**Screening of crystals that contain iron for a target maximum atomic spin moment**

Among 9 crystals that contain iron, a crystal with a maximum atomic spin moment of 2.7 μB (tolerance 0.1 μB) was sought. Each candidate was calculated in turn with r2SCAN+SOC in VASP. Before these calculations, all structures were relaxed with PBEsol. Earlier calculations had given the following values of density of states near the Fermi level for the candidates.

```
candidate   structure  DOS within 0.2 eV of the Fermi level (states/eV per atom)
TaFe3      Cu3Au type                                                        0.8
Fe2CoGe         F-43m                                                        0.6
Mn2FeNi          P2/m                                                        1.2
FeCo2Ni          P2/m                                                        0.7
FeNiPt2          P2/m                                                        0.7
FeNiPd2          P2/m                                                        0.7
GaFe3Co4       P4/mmm                                                        0.2
Fe3Co2         I4/mmm                                                        0.4
NbFe3      Cu3Au type                                                        0.8
```

Earlier results for crystals that contain iron showed that those with a higher density of states near the Fermi level mostly had a smaller maximum atomic spin moment. This trend was used to choose the next candidate.

1. Run one was done for FeNiPd2 and gave 3.3 μB.
2. To bring the value down, a higher density of states near the Fermi level was needed. Mn2FeNi, at 1.2 states/eV per atom, was calculated and returned 2.8 μB.

The requirement was met, and no further crystals were examined.